### The biaxial strain in the (0001) plane at which SiGe4Sn3 (P3m1) reaches the wanted density

In this part we want to find the biaxial strain in the (0001) plane at which the density of SiGe4Sn3 (P3m1) reaches 5.08 g/cm³, within 0.01 g/cm³. To answer this we ran calculations with PET-MAD-S 1.6 in UPET. The runs were limited to 0, +0.5, +1 and +1.5 %, so no other settings were available to us.

We started at +0.5 % and got 5.11 g/cm³. Our current value is too high. From physics we expect that stretching a crystal usually lowers its density. Following that, we chose +1.5 %, and it gave 5.04 g/cm³. Following a straight line through the two latest points, the target should be at roughly +0.93 %. At +1 %, the closest setting available, we get 5.08 g/cm³. So the answer is +1 %, where the value is 5.08 g/cm³. Getting there took three runs.